Which of 14 germanium-doped crystals that contain silicon has a change in volume per atom of 0.85 %, within a tolerance of 0.04 %? To answer this, the change in volume per atom of individual candidates is calculated in turn with r2SCAN in VASP 6.6.1.

The following table lists the distance to the site's neighbours of the candidates, taken from earlier calculations.

```
candidate   crystal structure                      defect  mean distance to neighbours (Å)
Si3Sn                   P-3m1  Ge-doped, cell of 32 atoms                            2.460
MoSiAs                 P4/nmm  Ge-doped, cell of 24 atoms                            2.572
SrSiO3       cubic perovskite  Ge-doped, cell of 40 atoms                            1.899
Al2SiO5                  Pnma  Ge-doped, cell of 32 atoms                            1.737
Os2Si3                   Pbcn  Ge-doped, cell of 40 atoms                            2.665
PdPtSi                  I-4m2  Ge-doped, cell of 24 atoms                            2.515
Hf2SiAs3                P-4m2  Ge-doped, cell of 24 atoms                            2.686
ZrTiPt2Si2             Pmn2_1  Ge-doped, cell of 24 atoms                            2.660
CoNi3Si2               Pmc2_1  Ge-doped, cell of 24 atoms                            2.432
LaPt3Si                  P4mm  Ge-doped, cell of 30 atoms                            2.452
PdSi                    P2_13  Ge-doped, cell of 32 atoms                            2.842
NiSi2                fluorite  Ge-doped, cell of 24 atoms                            2.382
SiS2                   P2_1/c  Ge-doped, cell of 36 atoms                            2.230
Ir2Si3                  P-3m1  Ge-doped, cell of 30 atoms                            2.551
```

The choice of candidates draws on earlier results for germanium-doped crystals that contain silicon, which indicate that a larger distance to the site's neighbours mostly goes together with a smaller change in volume per atom.

The first candidate is Ge-doped PdPtSi, with a change in volume per atom of 0.92 %. To lower the result, a candidate with a larger distance to the site's neighbours is selected, namely Ge-doped MoSiAs (2.572 Å). It yields 0.66 %. This value is too low, so a crystal with a smaller distance to the site's neighbours is considered next: Ge-doped Ir2Si3, whose distance to the site's neighbours is 2.551 Å. It gives 0.77 %. None of the untried candidates has a distance to the site's neighbours between 2.515 Å and 2.551 Å, which is the range that the results and the guiding rule indicate for the wanted crystal. The search is therefore closed without a result. The nearest value obtained was 0.92 %, for Ge-doped PdPtSi.